# Screening crystals that contain sulfur by band gap

We searched 12 crystals that contain sulfur for a band gap of 2.23 eV within 0.10 eV, running WC in FLEUR MaX-R8.1 on one candidate at a time. Structural relaxation had been done separately, with PBEsol. The table gives the mean atomic mass of each candidate, known in advance.

```
candidate     structure  mean atomic mass (u)
WS2               Fd-3m                  82.7
Li2S       antifluorite                  15.3
Eu2TeS           P4/mmm                 115.9
RuS2               Pa-3                  55.1
InS              I4/mcm                  73.4
NaLiS2         P6_3/mmc                  23.5
MgHg2SeS2          P3m1                  94.8
BaSr2S3           P-3m1                  68.1
Cd2TeS            P-4m2                  96.1
Na2S       antifluorite                  26.0
GdS           rock salt                  94.7
AlAgS2             P3m1                  49.7
```

We relied on a trend seen earlier for crystals that contain sulfur, where those with a higher mean atomic mass mostly had a smaller band gap.

For the first candidate, Li2S, the band gap came out as 3.20 eV. To bring the value down, we picked AlAgS2, with a higher mean atomic mass of 49.7 u, and obtained 1.80 eV. To bring the value up, we picked Na2S, with a lower mean atomic mass of 26.0 u, and obtained 2.45 eV. The search closed after three runs without a result. Judged by the values obtained and the rule guiding the search, the mean atomic mass sought lay between 26.0 u and 49.7 u. None of the candidates not yet computed fell within those limits. The closest value was 2.45 eV, for Na2S.